Step by step: reaching a chosen band gap in Be2C (Fm-3m) by changing the shear strain ε_xy

At which shear strain ε_xy does the band gap of Be2C (Fm-3m) reach 1.05 eV, within 0.01 eV? We answer this with calculations using PBEsol in the unnamed code. Runs are available at 0, +0.29, +0.57, +0.86, +1.14, +1.43, +1.71 and +2 % and at no other settings.

To begin, we try 0 %. The result is 1.08 eV. The value from the first run, made at the end of the range, is too high. The remaining settings all lie on one side, so +0.29 % comes next. It yields 1.07 eV.

A straight line through the last two runs reaches the target at about +0.87 %. The nearest available setting is +0.86 %, which gives 1.03 eV. The straight line through our last two points crosses the target near +0.57 %. Running at +0.57 %, the closest setting, gives 1.05 eV. This lies within the tolerance, so we are done.